Which of 13 lead-doped crystals has a substitution energy of 1.15 eV? A deviation of up to 0.20 eV is accepted. The substitution energy is computed with PET-OMat-S in UPET, for one crystal after another.

Earlier calculations provide the starting data. The table lists the change in volume per atom for each candidate.

```
candidate  crystal structure                      defect  change in volume (%)
Sc2AlInO6                 R3  Pb-doped, cell of 40 atoms                   4.2
FeCo2Si              Heusler  Pb-doped, cell of 32 atoms                   3.5
SnS2                I4_1/amd  Pb-doped, cell of 24 atoms                   1.7
InCuTe2                I-42d  Pb-doped, cell of 32 atoms                   1.3
LiBi                  P4/mmm  Pb-doped, cell of 32 atoms                  -0.2
BaMg2Ge2              I4/mmm  Pb-doped, cell of 25 atoms                   2.2
Al2GaInN4              P-42m  Pb-doped, cell of 32 atoms                   0.9
TiAl2               I4_1/amd  Pb-doped, cell of 24 atoms                   2.9
ZrN                rock salt  Pb-doped, cell of 32 atoms                   2.8
Al6CoAg3                P3m1  Pb-doped, cell of 30 atoms                   3.1
LiTaO3                   R3c  Pb-doped, cell of 40 atoms                   5.8
LiAlS2                   R3m  Pb-doped, cell of 28 atoms                   4.7
MgCu4Sn                F-43m  Pb-doped, cell of 24 atoms                   1.1
```

The choice of candidates is guided by earlier results for lead-doped crystals. In these, the substitution energy is mostly higher when the change in volume per atom is larger.

The first calculation is for Pb-doped LiTaO3. The substitution energy is 3.96 eV. This result is too high. The next candidate therefore has a smaller change in volume per atom. It is Pb-doped FeCo2Si, with a change in volume per atom of 3.5 %. Its result is 3.38 eV. The target is lower than this result. The next choice is Pb-doped InCuTe2, whose change in volume per atom is smaller, at 1.3 %. It gives 0.73 eV. Fitting a straight line to the last two results gives a change in volume per atom of about 1.6 %. Of the candidates left, Pb-doped SnS2 is closest, with 1.7 %. It yields 1.22 eV. This crystal meets the tolerance. The search among candidates is complete.